Hf4Ni7Ge6 (Im-3m): strain along [001] under uniaxial stress required for a target volume per atom

The aim is the strain along [001] under uniaxial stress that brings the volume per atom of Hf4Ni7Ge6 (Im-3m) to 14.140 Å³, within 0.005 Å³. Calculations with PBEsol in GPAW 26.7.0 answer this. Computations were restricted to -0.8, 0, +0.8 and +1.6 %.

At +0.8 %, the first run yields 14.103 Å³. As stretching a crystal usually gives it more volume and the result so far is too low, the search moves to +1.6 %, giving 14.140 Å³. The target of 14.140 Å³ is thus met within tolerance, after two runs.